TiSi2C3 (I-4m2): finding the biaxial strain in the (001) plane for a given density

Target: a density of 3.413 g/cm³ for TiSi2C3 (I-4m2), within 0.008 g/cm³. Variable: biaxial strain in the (001) plane. Method: PBE in VASP. Runs can be made only at -2, -1, 0, +1 and +2 %. Settings in between cannot be run.

First run: 0 %, giving 3.398 g/cm³. Because stretching a crystal usually lowers its density and the current value is too low, the next setting to try is -1 %. This yields 3.440 g/cm³. The target of 3.413 g/cm³ sits between two neighbouring settings, -1 % and 0 %. Neither result is within the tolerance. The best available choice is 0 %, which gives 3.398 g/cm³. A linear estimate places the target at about -0.4 %.